Finding the pressure that gives ZnSiN2 (R3m) a chosen band gap

The question here is at which pressure the band gap of ZnSiN2 (R3m) reaches 0.91 eV, within 0.01 eV. I answered it with PBE+D3(BJ) calculations in VASP 6.6.1. We were limited to runs at 0, 3, 6 and 9 GPa.

The first run, at 3 GPa, gives 0.77 eV. The first result is too low. It is not yet clear which way to go. To find out, a run at 6 GPa follows. It gives 0.84 eV.

A straight line through the last two runs reaches the target at about 9.0 GPa. The nearest available setting is 9 GPa. It gives 0.91 eV. The result matches 0.91 eV within the tolerance. So the search stops after three runs.